## Finding the right pressure for the lattice parameter c of W3Mo5N8 (P-3m1)

The lattice parameter c of W3Mo5N8 (P-3m1) should come to 22.86 Å, within 0.01 Å. The question is which pressure achieves this, and r2SCAN calculations in VASP settle it. Runs were possible at a fixed set of values, namely 0, 3, 6 and 12 GPa.

We start at 0 GPa. The result is 22.96 Å. The result is too high. Basic physics says that pressure usually shortens the lattice parameters. This makes 3 GPa the sensible next setting. It returns 22.91 Å. The last two runs define a straight line. It hits the target at roughly 6.0 GPa. At 6 GPa, the nearest setting, the value is 22.86 Å. That counts as a match for 22.86 Å. The search stops after three runs.